For V2Se8I (I422), we look for the strain along [110] under uniaxial stress that brings the uniaxial stress to −0.11 GPa, within 0.03 GPa. Each run uses PBE in GPAW. We can only run calculations at -1.5, -0.75, +0.75 and +1.5 %, so those are the settings we have to work with.

Running first at +1.5 %, we get 0.25 GPa.

Right now we are too high. Here the physics helps: more stretching needs more tensile stress. That points us to −0.75 %, which gives −0.10 GPa. This one lands close enough to −0.11 GPa, inside the tolerance, and the search ends.